We want to find the share of Al replaced by Ga at which AlN (wurtzite) has a band gap of 4.8 eV, give or take 0.1 eV. The runs use evGW0@r2SCAN in VASP. Structural relaxation was done beforehand with r2SCAN. We can run the calculation at 0, 25, 50, 87.5 and 100 %, and at no other setting.

The search begins at 100 %, with a result of 3.4 eV. Because the first run already sat at the end of the range and came out too low, every remaining setting lies on one side of it. We therefore continued with 50 % and obtained 4.8 eV. Since this is within the tolerance, we stop here.